The question here is which share of Rh replaced by Ag brings the maximum zone-centre vibration frequency of Rh (fcc) to 203.65 cm⁻¹, within 3.00 cm⁻¹. We answer it with PBEsol calculations in VASP. The possible settings are 0, 25, 75 and 100 %. Runs at other values are not an option.

A first calculation at 100 % yields 175.80 cm⁻¹. The opening run sat at one end of the range of settings, and its value was too low. With only one direction left to explore, we move to 25 %, which produces 230.73 cm⁻¹. The last two runs, joined by a straight line, reach the target at roughly 62 %. So the next run is at 75 %, the nearest setting available, giving 201.85 cm⁻¹. That is within the tolerance, so the search ends here after three runs.